**Search over biaxial strain in the (001) plane for a wanted mean nearest-neighbour distance in Cd2Bi2S4IBr (Cm)**

For Cd2Bi2S4IBr (Cm), find the biaxial strain in the (001) plane that gives a mean nearest-neighbour distance of 2.658 Å, within 0.001 Å. Method r2SCAN, program VASP. Choice of setting is restricted to 0, +1.2, +2.4 and +3.6 %.

The first setting, 0 %, gives 2.664 Å. Too high at the first run, which used the outermost setting. The next run therefore uses +1.2 % and gives 2.657 Å. The target of 2.658 Å is met within tolerance, so the search stops here.